Which of 12 crystals of space group I2_12_12_1 has a maximum zone-centre phonon frequency without LO shift of 701.9 cm⁻¹, within 20.0 cm⁻¹? The maximum zone-centre phonon frequency without LO shift is calculated with MACE-MPA-0 in MACE 0.3.16, one candidate at a time.

For the candidates, earlier calculations provide the bulk modulus listed here.

| candidate | bulk modulus (GPa) |
|---|---|
| MgSiAsP | 75.9 |
| AlAgSeS | 52.7 |
| ZnSiSbP | 65.2 |
| BeSnTeC | 62.3 |
| GaAuAsCl | 23.2 |
| ZnSnAsP | 66.3 |
| MgZnSiO4 | 112.5 |
| ZnSiBiSb | 47.0 |
| GeSeS | 20.9 |
| LaTiSe2N | 80.8 |
| ZnCdSeO | 71.9 |
| MgZnGeO4 | 104.4 |

For crystals of space group I2_12_12_1, earlier results indicate that the maximum zone-centre phonon frequency without LO shift is mostly higher where the bulk modulus is higher, which informs the choice of candidate.

The first candidate is ZnSiSbP, with a maximum zone-centre phonon frequency without LO shift of 378.8 cm⁻¹.

Since the result is too low, MgZnGeO4 is chosen for its higher bulk modulus (104.4 GPa). It gives 712.1 cm⁻¹.

With the target of 701.9 cm⁻¹ met within the tolerance, this crystal is the one that was looked for.